This memo describes a search for the biaxial strain in the (001) plane at which AlGa5As6 (Cm) has a minimum direct gap of 0.92 eV, with a tolerance of 0.01 eV. The calculations use HSE06@PBE in GPAW. The geometries were taken from an earlier relaxation with PBE. Only the following settings can be evaluated: -1.5, -0.75, 0 and +0.75 %.

The first run, at 0 %, gives 1.06 eV.

Since the result exceeds the target and the direction is not yet known, a further run is made at −1.5 %, giving 1.18 eV.

As the last step went the wrong way, the next setting, +0.75 %, is chosen on the other side. It gives 0.92 eV.

The result agrees with the target of 0.92 eV within the tolerance, so no further runs are needed.